At which share of In replaced by Al does the lattice parameter c of ScInN2 (Pmm2) reach 9.5698 Å, within 0.0300 Å? Calculations with SevenNet-l3i5 in SevenNet answer this. Calculations are available only at the following settings: 0, 33.3, 66.7 and 100 %.

The first run, at 100 %, gives 9.1193 Å. Since the first run already sat at one end of the range of settings and its value was too low, the remaining candidates all lie on one side of it. Of these, 33.3 % comes next, and it gives 9.5739 Å.

That is close enough to 9.5698 Å, and the search stops after two runs. If we interpolate between the runs, exactly 9.5698 Å corresponds to about 33.9 %.